Among 11 films with (110) faces, we look for one whose ionisation energy comes to 6.661 eV, allowing 0.100 eV either way. We calculate the ionisation energy with PBE in SIESTA 5.4.2, one crystal at a time. The atomic positions and cell shapes come from an earlier relaxation with PBEsol.

Here are the candidates together with their band gaps, taken from earlier calculations.

| candidate | crystal structure | film | band gap (eV) |
|---|---|---|---|
| SiGe(110) | zinc blende | 15.7 Å, H-capped | 0.9 |
| YSc2N3(110) | I4/mmm | 4.6 Å | 0.3 |
| Zr3Sn3Se2S10(110) | – | 8 Å, Se at the surface | 0.7 |
| GaSb(110) | zinc blende | 17.3 Å | 0.5 |
| Mg3ZnO4(110) | P4/mmm | 8.5 Å | 2.7 |
| LuAuSn(110) | half-Heusler | 4.6 Å | 0.4 |
| HfSiO4(110) | I4_1/amd | 4.6 Å | 4.0 |
| BN(110) | zinc blende | 8.9 Å | 2.3 |
| HfGeTe4(110) | Cmc2_1 | 3.8 Å | 1.2 |
| Cs2NiF6(110) | Fm-3m | 6.2 Å | 1.7 |
| InCuSe2(110) | I-42d | 4.1 Å | 1.5 |

Among films with (110) faces, a larger band gap mostly goes together with a higher ionisation energy, as earlier results show. This gives us a useful hint for choosing the next candidate.

1. To begin, we calculate HfGeTe4(110) and obtain an ionisation energy of 4.917 eV.
2. Since the value is too low, a crystal with a larger band gap is chosen next. This is BN(110), with 2.3 eV, and it gives 6.673 eV.

This falls within the tolerance, so the search is complete after two runs, and this crystal is our answer.